## Search among films with (11-20) faces for a target electron affinity

To find which of 11 films with (11-20) faces reaches an electron affinity of 3.40 eV within 0.05 eV, the electron affinity is calculated for one candidate after another with PBE+D3 in CP2K 2026.2.

Earlier calculations give the band gap of each candidate:

| candidate | crystal structure | film | band gap (eV) |
|---|---|---|---|
| LaLuO3(11-20) | P3m1 | 3.8 Å | 2.86 |
| Zn3SeS2(11-20) | P3m1 | 5.8 Å | 2.29 |
| Si2GeSnC2(11-20) | P3m1 | 3.5 Å | 0.53 |
| Ga2AsN(11-20) | R3m | 5.5 Å | 0.34 |
| Ga2In2SbAsN2(11-20) | – | 8 Å, Sb at the surface | 0.43 |
| CdHgSeS(11-20) | R3m | 4.3 Å | 1.63 |
| CdPbS2(11-20) | R-3m | 8.0 Å | 1.21 |
| HgCdTe2(11-20) | P3m1 | 4.6 Å | 1.94 |
| BaGeF6(11-20) | R-3m | 7.5 Å | 5.58 |
| Ga2In2AsPN2(11-20) | – | 8 Å, P at the surface | 0.60 |
| GaInSbP(11-20) | R3m | 4.2 Å | 1.37 |

For films with (11-20) faces, previous results link a larger band gap to a smaller electron affinity in most cases, which informs the next choice.

First calculated: Si2GeSnC2(11-20), at 3.98 eV. The value is above the target, so GaInSbP(11-20) comes next. Its band gap, 1.37 eV, is larger, and its result is 3.76 eV. Linear estimate: band gap about 2.74 eV. Nearest remaining candidate: LaLuO3(11-20), at 2.86 eV. Result: 1.55 eV. The straight line through the last two results reaches the target at a band gap of about 1.61 eV, and CdHgSeS(11-20) (1.63 eV) is closest among those left. It gives 4.07 eV. A straight line through the last two results puts the target at a band gap of about 1.96 eV. Of the remaining candidates, HgCdTe2(11-20) comes nearest, with 1.94 eV. It gives 3.40 eV. It matches the target of 3.40 eV. Search complete after five runs.